Among 16 crystals that contain calcium, which one reaches a density of 4.410 g/cm³, within 0.200 g/cm³? We calculate the density with PBEsol in GPAW, candidate by candidate. The table gives the known mean atomic mass of each candidate:

\begin{tabular}{lr}
\hline
candidate & mean atomic mass (u) \\
\hline
BaCaZrHfO6 (Pmmm) & 54 \\
CaLi5 (P6/mmm) & 12 \\
CaCu2Se2 (P-3m1) & 65 \\
CaMnAsF (P4/nmm) & 47 \\
CaHgBi (half-Heusler) & 150 \\
CaGa2Si2 (P4mm) & 47 \\
CaNiAgP2 (I-4m2) & 54 \\
Ca3GeO (Pm-3m) & 42 \\
CaInAs (P3m1) & 77 \\
BaCaTi2O6 (Pm) & 37 \\
CaZr4O8 (R-3m) & 41 \\
CaH2 (fluorite) & 14 \\
Ca4H7F (P-43m) & 16 \\
CaPbPBr (Pmm2) & 90 \\
Ca5As3H (P6\_3/mcm) & 47 \\
Ca2MgP2O8 (R-3m) & 23 \\
\hline
\end{tabular}

Earlier results on crystals that contain calcium help here. Where the mean atomic mass is higher, the density is mostly higher. The next candidate is chosen on this basis. Starting with Ca2MgP2O8, we obtain 3.433 g/cm³. We are below the target. We pick a crystal with a higher mean atomic mass. That is CaZr4O8, with 41 u, and it gives 4.522 g/cm³. This crystal is the one sought. The search took two runs.